## Looking through crystals of three elements for the formation energy we are after

We have 15 crystals of three elements. We want one with a formation energy of −0.882 eV/atom, give or take 0.090 eV/atom. Each candidate is calculated separately with PBE+U in VASP.

Earlier calculations already give the volume per atom for each candidate. The table shows them.

```
candidate             volume per atom (Å³)
GdTiFe11 (Imm2)                       13.1
GdAl6Fe6 (Immm)                       14.2
Eu3Ag3Sb4 (I-43d)                     27.9
InNi3F7 (Imma)                        13.1
V2SO6 (P4_2/mnm)                      10.2
Ni2Sb3O7 (Cmc2_1)                     13.4
Eu12Co6Sn (Im-3)                      30.1
CrAg2F5 (C2/c)                        14.6
Ni5CuF12 (Cmmm)                       11.5
Eu10Hg3Ru (P6_3/mmc)                  35.3
Ca4Ni2O7 (Cmce)                       12.4
V2In4O9 (Pbam)                        16.1
Gd2Pd7P4 (Pmn2_1)                     16.9
CrFeF5 (P-1)                          13.6
Gd3In5Ir6 (Immm)                      20.9
```

Among crystals of three elements, earlier results link the two properties. A larger volume per atom mostly comes with a higher formation energy. That guides the next choice.

First up is Ca4Ni2O7, which gives −2.405 eV/atom.

The result is too low, so the next volume per atom should be larger. Gd3In5Ir6 has 20.9 Å³. It gives −0.421 eV/atom.

Use the last two results for a linear estimate. It gives a volume per atom near 18.9 Å³. The best match left is Gd2Pd7P4, at 16.9 Å³, which gives −0.848 eV/atom.

This meets −0.882 eV/atom within the tolerance. So the search has found its crystal.